# Screening of sheets that contain bismuth for a target effective hole mass

Calculations with rev-vdW-DF2 in VASP are made, candidate by candidate, to find which of 11 sheets that contain bismuth reaches an effective hole mass of 0.350 mₑ within 0.040 mₑ.

The table below lists the minimum direct gap of each candidate, taken from earlier calculations.

\begin{tabular}{lrr}
\hline
candidate & form & minimum direct gap (eV) \\
\hline
Bi3SbTe6 & 2 layers & 0.5 \\
ZnBi2Te4 & single layer & 1.0 \\
Bi2Sb2Te5S & single layer & 1.0 \\
BiSb3Te6 & 2 layers & 0.5 \\
PbBi2Se4 & 2 layers & 0.5 \\
BiBr3 & single layer & 3.1 \\
GeSnBi4Te8 & 2 layers & 0.6 \\
BiClO & single layer & 3.4 \\
AgBiP2Se6 & 2 layers & 1.3 \\
Bi2Te3 & 2 layers & 0.6 \\
GeBi2Te4 & 2 layers & 0.6 \\
\hline
\end{tabular}

The choice is guided by earlier results for sheets that contain bismuth, in which a larger minimum direct gap mostly came with a larger effective hole mass.

1. For BiBr3, the first candidate, an effective hole mass of 2.444 mₑ is obtained.
2. With the result too high, Bi3SbTe6 is calculated next, as its minimum direct gap of 0.5 eV is smaller. The value obtained is 0.258 mₑ.
3. With the result too low, GeSnBi4Te8 is calculated next, as its minimum direct gap of 0.6 eV is larger. The value obtained is 0.330 mₑ.

The target of 0.350 mₑ is met, so this is the crystal that was looked for.